Target longitudinal speed of sound: candidates from crystals that contain manganese

We are looking for a crystal with a longitudinal speed of sound of 5.61 km/s, give or take 0.06 km/s, among 12 crystals that contain manganese. Each candidate is calculated in turn with PET-OMat-S, using UPET 0.3.1. Earlier calculations give the following values of mean nearest-neighbour distance for the candidates.

| candidate | mean nearest-neighbour distance (Å) |
|---|---|
| MnNi2O4 (spinel) | 1.9629 |
| MnFeNi5Pt (Pmmm) | 2.5061 |
| Mn2CdSi (P4/mmm) | 2.5373 |
| MnCo2Ni4Pd (Pmm2) | 2.5066 |
| MnFeCo3Pt3 (P4mm) | 2.5411 |
| MnFe2Ni8Pd (P4mm) | 2.5053 |
| Mn4Pt5 (I4/mmm) | 2.7254 |
| MnGaCo2 (Heusler) | 2.4641 |
| Mn5Ni2Pt3 (P4/mmm) | 2.6194 |
| MnGeS2 (C2/m) | 2.6229 |
| Mn3AuIrMo3 (Pm) | 2.5279 |
| MnFeCo6 (Fm-3m) | 2.4984 |

For crystals that contain manganese, earlier data show a lower longitudinal speed of sound mostly accompanying a larger mean nearest-neighbour distance. That trend informs which candidate comes next.

First up is MnFeCo3Pt3, which gives 4.18 km/s. Too low. Moving to a smaller mean nearest-neighbour distance, we try MnNi2O4 (1.9629 Å), which gives 5.64 km/s. This crystal meets the target of 5.61 km/s, so no further candidates need checking.